Finding the shear strain between [1-100] and [11-20] at which InSe (R3m) reaches a given minimum optical phonon frequency

We want to find the shear strain between [1-100] and [11-20] that brings the minimum optical phonon frequency of InSe (R3m) to 29 cm⁻¹, with a tolerance of 1 cm⁻¹, using PET-OMat-S+D3(BJ) calculations in UPET 0.3.1. In this exercise the calculations can be carried out only at the settings 0, +1.12, +2.25 and +3.38 %, so the answer must be chosen from among these values.

At 0 %, the starting point, the result is 39 cm⁻¹. With the first setting taken from one end of the range, the value it gives is too high, and so the search can only continue in one direction. Moving on to +1.12 %, we obtain 36 cm⁻¹. The straight line through the two latest runs meets the target at about +3.7 %. Taking the nearest available setting, +3.38 %, we find 29 cm⁻¹. The result is within the tolerance of the target, so we stop here, having made three runs.